### Crystals of space group I4mm: selection by refractive index

Question: which of 10 crystals of space group I4mm has a refractive index of 3.42, within 0.02? The refractive index is calculated with PBE+D3(BJ) in VASP, one candidate at a time. Earlier calculations give the band gap of each candidate:

| candidate | band gap (eV) |
|---|---|
| Bi3SbBr4O4 | 1.7 |
| MgSnS2 | 1.2 |
| Mg2SnPbO4 | 1.4 |
| MgSnO2 | 1.9 |
| BiSb3Br4O4 | 1.6 |
| La3YI4O4 | 3.3 |
| ZnSn3O4 | 1.3 |
| LaY3I4O4 | 3.4 |
| Bi4BrCl3O4 | 2.5 |
| MgSn2PbO4 | 1.7 |

Since earlier results for crystals of space group I4mm mostly pair a larger band gap with a lower refractive index, the search is guided by the band gap.

For Bi4BrCl3O4, the first candidate, the refractive index is 2.51. To raise the result, the next crystal has a smaller band gap: MgSnS2, 1.2 eV, giving 3.42. With this result the target 3.42 is met, and this crystal is the answer.